Maximum zone-centre phonon frequency without LO shift of Mg3NF3 (Pm-3m) as a function of biaxial strain in the (111) plane

The aim is to find the biaxial strain in the (111) plane at which the maximum zone-centre phonon frequency without LO shift of Mg3NF3 (Pm-3m) reaches 582 cm⁻¹, within 2 cm⁻¹. This is determined from PBE calculations in SIESTA. The available settings are limited to -1.2, 0, +1.2 and +2.4 %.

The initial run is at +2.4 %. It gives 542 cm⁻¹. Starting from an extreme setting gave a value that is too low. That leaves settings on one side only, and the next run, with +1.2 %, gives 546 cm⁻¹. Moving further in the same direction to 0 % gives 559 cm⁻¹. The linear estimate from the last two runs is about −2.1 %. The closest setting that can be run is −1.2 %, and it gives 581 cm⁻¹. This is within the tolerance, and the search ends here.